The strain normal to the plane of Li3In2 (R-3m) and the biaxial strain in the (0001) plane needed to hit the target

The question was what biaxial strain in the (0001) plane brings the strain normal to the plane of Li3In2 (R-3m) to 0.17 %, give or take 0.01 %. I searched for the answer with PBEsol in VASP. Any run I do has to be at one of -1, -0.5, +0.5 and +1 %, as no other settings are possible.

My first run, at +1 %, gave −0.12 %.

The last result was too low, and since a crystal that is stretched in a plane usually gets thinner across it, +0.5 % was the sensible next setting. That run gave −0.07 %.

I was heading the right way but hadn't reached the target, so I tried −1 % next. The result was 0.16 %.

Close enough to the target, so I stopped here.